Which of 13 phosphorus-doped crystals that contain germanium has a substitution energy of 0.473 eV, within 0.020 eV? We calculate the substitution energy one candidate at a time with r2SCAN in GPAW.

Below, each candidate is listed with its change in volume per atom from earlier calculations.

| candidate | crystal structure | defect | change in volume (%) |
|---|---|---|---|
| GeC | P3m1 | P-doped, cell of 30 atoms | 3.9 |
| ZrHfGe2S2 | P4mm | P-doped, cell of 24 atoms | 0.1 |
| Si5Ge2C3 | Cm | P-doped, cell of 30 atoms | -0.3 |
| Si2Ge | P3m1 | P-doped, cell of 24 atoms | -0.8 |
| Si5Ge7 | R3 | P-doped, cell of 24 atoms | -0.1 |
| SiGe | R-3m | P-doped, cell of 32 atoms | -0.8 |
| Ge | diamond | P-doped, cell of 32 atoms | 0.2 |
| Si3Ge2 | Cm | P-doped, cell of 30 atoms | -0.6 |
| Si5Ge2 | Imm2 | P-doped, cell of 28 atoms | -1.3 |
| Si7Ge | Pm | P-doped, cell of 32 atoms | -0.9 |
| SiGe5 | P3m1 | P-doped, cell of 36 atoms | 0.3 |
| Si3GeC2 | I-4m2 | P-doped, cell of 30 atoms | -0.9 |
| Si4Ge | Cm | P-doped, cell of 30 atoms | -0.7 |

Earlier results for phosphorus-doped crystals that contain germanium show that those with a larger change in volume per atom mostly have a higher substitution energy. This guides the choice of candidates.

The first candidate is P-doped Ge, with a substitution energy of 0.758 eV. Above target, so we choose a smaller change in volume per atom. P-doped Si5Ge2C3 (-0.3 %) gives 0.323 eV. A linear estimate based on the last two results gives a change in volume per atom of about -0.1 %. Of the remaining crystals, P-doped Si5Ge7 is closest at -0.1 %, and its result is 0.471 eV. The search is therefore over: this crystal meets 0.473 eV.